Among 12 crystals that contain magnesium, I wanted one with an effective hole mass of 0.62 mₑ, to within 0.01 mₑ. The effective hole mass was calculated with GLLB-SC in GPAW for one candidate at a time. Before these calculations, the structures had been relaxed with PBE.

From earlier calculations I have the minimum direct gap for every candidate:

| candidate | structure | minimum direct gap (eV) |
|---|---|---|
| MgCd2HgTe4 | Cm | 1.30 |
| Mg2CdHgTe4 | Cm | 1.79 |
| Mg3Te2Se | P3m1 | 3.78 |
| BaSrMg4P4 | P-3m1 | 2.99 |
| MgBeCd2Te4 | Cm | 2.27 |
| MgPb2SeS2 | Imm2 | 1.97 |
| MgZnO2 | P-4m2 | 4.20 |
| MgZnPbS3 | Imm2 | 2.53 |
| MgZnSeS | Pmm2 | 3.59 |
| MgZn2Hg3S6 | P3m1 | 1.15 |
| MgZnSe2 | P3m1 | 2.78 |
| MgSiP2 | I-42d | 2.53 |

Among crystals that contain magnesium, a larger minimum direct gap has mostly gone with a larger effective hole mass in earlier results, so I let that guide which candidate to try.

1. For MgZnSeS, the first one I calculated, the effective hole mass is 0.51 mₑ.
2. Too low. I moved to MgZnO2, whose minimum direct gap is larger at 4.20 eV, and got 1.07 mₑ.
3. The linear estimate from the last two points gives a minimum direct gap of about 3.71 eV. Of the remaining crystals, Mg3Te2Se comes closest at 3.78 eV, with 0.55 mₑ.

After three runs, the search ends without a match. Going by the results so far and the rule I used to pick candidates, the crystal I am after should have a minimum direct gap between 3.78 eV and 4.20 eV, but none of the untried candidates falls in that range. The closest I got was Mg3Te2Se, at 0.55 mₑ.